A target mean nearest-neighbour distance in crystals that contain gallium

So we have 14 crystals that contain gallium to pick from. Target mean nearest-neighbour distance: 2.3593 Å, tolerance 0.0400 Å. Calculations are PET-MAD-S 1.6 in UPET 0.3.1, one crystal at a time.

We don't have to calculate the mean atomic mass. It's already known for every candidate:

```
candidate          mean atomic mass (u)
Ga2C3N6 (R-3c)                       24
Al3Ga3PN5 (P3m1)                     33
LaAlGaSb3 (P3m1)                    100
Ga2InB2P5 (I-4m2)                    43
SrGaGeH (P3m1)                       58
GaIn5Sb6 (Cm)                       115
AlGa4Sb4N (Cm)                       81
GaInAg2O4 (P-3m1)                    58
Y3GaCdS7 (P6_3)                      56
GaIr (R-3m)                         131
GaBSbAs (R3m)                        69
Ga6SbAs3N2 (Cm)                      66
AlGa2As3 (P6_3mc)                    65
GaBPN (Cm)                           31
```

For crystals that contain gallium, a higher mean atomic mass mostly goes with a larger mean nearest-neighbour distance. That is what earlier results show. So it guides our choice.

We start with GaInAg2O4. Its mean nearest-neighbour distance comes out at 2.0807 Å.

The value is too low, so we move to a higher mean atomic mass. We take AlGa4Sb4N (81 u) and get 2.3853 Å.

That is close enough to 2.3593 Å. We are done after two runs.